This entry records a search for the thickness of a film with (100) faces at which FeCo2Ni2 (C2/m) attains a mean nearest-neighbour distance of 2.409 Å to within 0.003 Å, using PBEsol in the unnamed code. Calculations for this entry are available only at 3.5, 7.1, 10.6 and 14.2 Å.

Starting at 10.6 Å, the calculation gives 2.398 Å. The value is too low so far, and with a single data point the direction is not yet known. The second run, at 7.1 Å, comes out at 2.383 Å.

Moving in that direction took the value further from the target, so the next run is made at 14.2 Å, in the opposite direction, and gives 2.411 Å. The value is close enough to the target of 2.409 Å, which ends the search after three runs.